**Finding the strain along [100] under uniaxial stress that sets the mean nearest-neighbour distance of CaTi2PbO6 (P4mm)**

The question is at which strain along [100] under uniaxial stress the mean nearest-neighbour distance of CaTi2PbO6 (P4mm) reaches 1.9793 Å, within 0.0005 Å. Calculations with PBEsol in the unnamed plane-wave code answer it. Runs are available only at -1.5, -1, -0.5 and 0 %.

The first setting is 0 %. It gives 1.9859 Å.

So far the result is too high. Because stretching a crystal usually moves its atoms apart, the search moved to −1 %. That run gave 1.9791 Å.

No further runs are needed. The tolerance is met.